**Finding the strain along [100] under uniaxial stress that gives HfTi3Si4 (P2_1/m) a wanted volume per atom**

The task: find the strain along [100] under uniaxial stress at which HfTi3Si4 (P2_1/m) has a volume per atom of 15.27 Å³, to within 0.01 Å³. Each run is a MACE-MPA-0 calculation in MACE. Keep in mind that runs can be done at -2.25, -1.5, -0.75 and 0 % and nowhere in between.

At 0 %, the first result is 15.39 Å³. The current value is too high. Since stretching a crystal usually gives it more volume, we choose −1.5 %, and the result is 15.27 Å³. That is close enough to 15.27 Å³, so we stop.